**Minimum direct gap across crystals that contain aluminium**

We look for a crystal among 11 crystals that contain aluminium with a minimum direct gap of 3.13 eV. A deviation of up to 0.09 eV is accepted. Each candidate is calculated separately with the unnamed code at the HSE06 level.

The mean atomic mass is already known for every candidate. It is listed below.

\begin{tabular}{lrr}
\hline
candidate & structure & mean atomic mass (u) \\
\hline
SrAlGaS4 & P4/nbm & 44.65 \\
AlGaIn2N4 & R3m & 47.80 \\
Al2B4Sb2As3P & Cm & 49.71 \\
CaAl2Te4 & P-42m & 86.35 \\
AlGaIn2Se4 & I-42m & 80.28 \\
AlGaCu2Te2Se2 & C2 & 79.62 \\
Al3AgAs2Se2 & P-4m2 & 62.08 \\
AlCuS2 & I-42d & 38.66 \\
Al2In3Sb5 & R3m & 100.72 \\
AlCd2AgSe4 & I-42m & 84.44 \\
MgAl4As4Se & R3m & 51.09 \\
\hline
\end{tabular}

Earlier results for crystals that contain aluminium show a trend. Those with a higher mean atomic mass mostly have a smaller minimum direct gap. We use this to guide the choice.

First up is Al3AgAs2Se2, with a minimum direct gap of 2.06 eV. Since the value is too low, we look for a lower mean atomic mass. AlCuS2 has 38.66 u. It gives 3.15 eV. This is the crystal the search was after. It took two runs to find it.